## Matching a wanted minimum direct gap within crystals that contain magnesium

We have 15 crystals that contain magnesium and want one whose minimum direct gap is 0.815 eV, give or take 0.100 eV. The minimum direct gap is calculated with vdW-DF-C09 in SIESTA 5.4.2, one candidate at a time. Before these calculations, we relaxed all structures with r2SCAN. The table gives the known mean atomic mass of each candidate.

```
candidate   structure  mean atomic mass (u)
MgZn3S4            Pm                 43.59
KYMgH6           P3m1                 17.60
BaMg2Sb2       I4/mmm                 85.89
CaMgO2           Pmmn                 24.10
Mg3Zn2CdO6         Pm                 34.34
MgZnO2           Pmmn                 30.42
MgCd3S4            Pm                 61.22
KMgBiH6          P3m1                 30.94
MgHfAl2O6         R32                 35.28
MgHg3S4            Pm                 94.29
MgCdO2           Pmmn                 42.18
Mg3Hf2O7       Cmc2_1                 45.16
MgZn7O8            Cm                 38.12
BaMg2As2       I4/mmm                 67.16
KLaMgH6          P3m1                 23.15
```

In earlier results for crystals that contain magnesium, those with a higher mean atomic mass have tended to show a smaller minimum direct gap, and we use that to choose the next candidate. First up is Mg3Hf2O7, with a minimum direct gap of 4.523 eV. That is too high, so we moved to a crystal with a higher mean atomic mass: BaMg2Sb2, at 85.89 u. It gives 0.879 eV. This is the one we were looking for, found after two runs.